## Finding a crystal with a given mean nearest-neighbour distance among crystals of four elements

There are 12 crystals of four elements to choose from. We want a mean nearest-neighbour distance of 1.56 Å, with a tolerance of 0.03 Å. Quantum ESPRESSO computes one candidate at a time with PBEsol. The table below lists the known mean atomic mass of each candidate.

| candidate | mean atomic mass (u) |
|---|---|
| Y2Tl2Te3S (Cm) | 125.2 |
| CaTi4Cu3O12 (Im-3) | 30.7 |
| Al2In3P4N (R3m) | 53.6 |
| SrMg2CO (P3m1) | 32.8 |
| YScPt2Sb2 (P-4m2) | 127.9 |
| BaAl2B2O7 (R32) | 27.1 |
| Zr2TiTaSi4 (Pmm2) | 65.5 |
| MgSc2AlAg4 (P4/nmm) | 71.6 |
| ZrTiTa2Si4 (Pmm2) | 76.7 |
| Ba2ScBiO6 (R-3) | 62.5 |
| MgZnPI (Pmm2) | 61.9 |
| ZrTi2WO8 (Pmmm) | 41.6 |

We limit the rule to crystals of four elements. For these, earlier results show that a higher mean atomic mass mostly means a larger mean nearest-neighbour distance. The next candidate is chosen accordingly.

The first candidate is MgSc2AlAg4. Its mean nearest-neighbour distance comes out as 2.83 Å.

This is too high. So a crystal with a lower mean atomic mass comes next. That is BaAl2B2O7, with a mean atomic mass of 27.1 u. It gives 1.57 Å.

This crystal is the one we were looking for. The search ends.